### Minimum optical phonon frequency across crystals of space group R3m that contain selenium: a search for a target value

We search among 10 crystals of space group R3m that contain selenium for one with a minimum optical phonon frequency of 35.2 cm⁻¹ within 2.0 cm⁻¹, computing one candidate at a time with PBEsol in SIESTA.

Before the search starts, we list the volume per atom of each candidate from earlier calculations.

| candidate | volume per atom (Å³) |
|---|---|
| LiBSe2 | 18.28 |
| NbCu3Te3Se | 25.01 |
| MgPbSeS | 23.40 |
| MgGeSeS | 20.48 |
| ZnCd3SeS3 | 23.73 |
| NbAu3Te3Se | 29.83 |
| CdHgTeSe | 31.69 |
| NaSeCN | 21.54 |
| MgCdSe2 | 27.20 |
| CoPdSeO | 13.79 |

Among crystals of space group R3m that contain selenium, a larger volume per atom has mostly gone together with a lower minimum optical phonon frequency in earlier results, and the search makes use of this.

1. We start with CoPdSeO. The calculation gives 99.2 cm⁻¹.
2. Since the result is too high, we go to a larger volume per atom: NbAu3Te3Se, at 29.83 Å³, gives 29.3 cm⁻¹.
3. A linear estimate from the last two results places the target near a volume per atom of 28.48 Å³. We take MgCdSe2, the closest remaining candidate at 27.20 Å³, and obtain 45.6 cm⁻¹.

The search ends here without a match. The results so far and the search rule place the wanted volume per atom between 27.20 Å³ and 29.83 Å³, but none of the untried candidates falls in that range. The closest value comes from NbAu3Te3Se, at 29.3 cm⁻¹.